I had 11 crystals that contain gallium and wanted one with a maximum zone-centre phonon frequency without LO shift of 206.52 cm⁻¹, give or take 20.00 cm⁻¹. Using LDA in the unnamed code, I calculated the maximum zone-centre phonon frequency without LO shift for one candidate after another. Each candidate's mean atomic mass was available before the search:

```
candidate   structure  mean atomic mass (u)
Ga3InSb4          R3m                 101.4
GaAlN2          P-4m2                  31.2
GaCu3      Cu3Au type                  65.1
Ga2O3            R-3c                  37.5
Ga3AsP2          P3m1                  57.7
AlGa3P4         P-43m                  45.0
GaAgO2       P6_3/mmc                  52.4
Al2GaP3          P3m1                  36.1
Ga2InP3            Cc                  57.9
Lu3GaInN5         R3m                  77.9
Y3GaInN5          R3m                  52.1
```

In earlier results for crystals that contain gallium, a higher mean atomic mass is mostly paired with a lower maximum zone-centre phonon frequency without LO shift. I used that pattern to decide which candidate to try.

I began with GaAgO2 and got 711.65 cm⁻¹.

Since the value is too high, I chose Ga3InSb4, with a mean atomic mass of 101.4 u, which is higher. The result is 217.69 cm⁻¹.

So this is the crystal the search was meant to find.